Finding the biaxial strain in the (10-10) plane that gives CoPtO2 (R-3m) a target density

This workflow looks for the biaxial strain in the (10-10) plane that brings the density of CoPtO2 (R-3m) to 11.90 g/cm³, with a tolerance of 0.03 g/cm³. The calculations use HSE06 in the unnamed code. Calculations are possible at -1.5, 0, +1.5 and +3 %. Settings in between these values are not covered.

The search starts at 0 %, where the result is 11.70 g/cm³. So far the value is too low. It is known that stretching a crystal usually lowers its density, and this points to -1.5 % as the next setting. The run there returns 11.91 g/cm³. The search is complete after two runs, because this value is within the tolerance. Interpolating the results gives about -1.43 % as the setting where exactly 11.90 g/cm³ would be reached.